The question here is which of the 10 crystals of space group Cm comes to a band gap of 2.42 eV, to within 0.04 eV. Calculations are done one candidate at a time, with PBE0@PBE in GPAW 26.7.0. Structures were taken as relaxed with r2SCAN prior to the calculations reported here.

Known values of mean atomic mass for all candidates:

| candidate | mean atomic mass (u) |
|---|---|
| In2AsP | 84 |
| Cd3HgS4 | 83 |
| ZnCdTe2 | 108 |
| MgZn7O8 | 38 |
| MgHg7O8 | 97 |
| CdSnO3 | 56 |
| MgCd7O8 | 59 |
| Zn3CdHg2S6 | 75 |
| Cd3SeS2 | 80 |
| Cd5HgS6 | 80 |

For crystals of space group Cm, earlier results link a higher mean atomic mass to a smaller band gap in most cases, so candidates were chosen with this in mind.

1. First candidate: Cd3HgS4, 2.36 eV.
2. To bring the value up, a candidate with a lower mean atomic mass is needed. Cd3SeS2, whose mean atomic mass is 80 u, gives 2.42 eV.

This crystal is therefore the one sought, and the search ends here.